### Finding the biaxial strain in the (0001) plane that gives InFe2O4 (R-3m) the wanted mean nearest-neighbour distance

We want to find the biaxial strain in the (0001) plane that brings the mean nearest-neighbour distance of InFe2O4 (R-3m) to 1.984 Å, within 0.002 Å. The mean nearest-neighbour distance is calculated with PBEsol, using VASP. Runs are possible at -3, -1.5, 0, +1.5 and +3 % and at no other setting.

A first run at 0 % gives 1.998 Å. The value so far is too high. Since stretching a crystal usually moves its atoms apart, the next run moves to -3 %, which gives 1.967 Å. Drawing a straight line through the last two results gives about -1.4 % for the target. The closest setting that can be run is -1.5 %. It gives 1.983 Å. The value falls within the tolerance of the target, which completes the search in three runs.